Which of the 10 crystals that contain aluminium has an elastic constant C33 of 259.31 GPa, to within 9.00 GPa? The elastic constant C33 is calculated for one candidate at a time with PET-OMat-S in UPET.

The candidates and their mean nearest-neighbour distance, as found in earlier calculations, are as follows.

```
candidate	mean nearest-neighbour distance (Å)
Al5GaP2N4 (P31m)	1.9847
Al5RhMo2 (P4/mmm)	2.7039
Al6GaSb2As5 (R3m)	2.5095
Al4CoNiPt2 (P4/mmm)	2.6001
MnAlInNi (P4/mmm)	2.6169
Cr3Al2WC2 (P3m1)	2.1618
BaZrAl6 (P4/mmm)	2.9800
AlInB2N4 (P-4m2)	1.7444
Al2RuBiO6 (R3)	1.9529
AlFe6Si (R-3m)	2.4116
```

The choice of candidate is guided by earlier results for crystals that contain aluminium: in these, the mean nearest-neighbour distance and elastic constant C33 mostly move in opposite directions, so a larger mean nearest-neighbour distance points to a lower elastic constant C33. First, Al6GaSb2As5 is calculated, giving 124.02 GPa. Too low. The next choice is Al5GaP2N4, whose mean nearest-neighbour distance of 1.9847 Å is smaller, and it yields 258.17 GPa. The value is close enough to 259.31 GPa, so this is the crystal required.